Finding the biaxial strain in the (110) plane that gives Cs2RbF3 (I4/mmm) a chosen minimum direct gap

We want the minimum direct gap of Cs2RbF3 (I4/mmm) to come to 5.367 eV, give or take 0.010 eV, by changing the biaxial strain in the (110) plane. Each run is a calculation with PBE in VASP. Only the following settings are available for runs: -1.2, 0, +1.2 and +2.4 %.

The first run, at +2.4 %, gives 5.150 eV. An initial calculation at the limit of the range gave a value below the target. Only settings in one direction are therefore left, and +1.2 % follows with 5.261 eV. If the value changes linearly, the target lies at about +0.1 %. So we take 0 %, the nearest setting, and find 5.373 eV. The value falls within the tolerance, so no further runs are needed. In all, the search took three runs.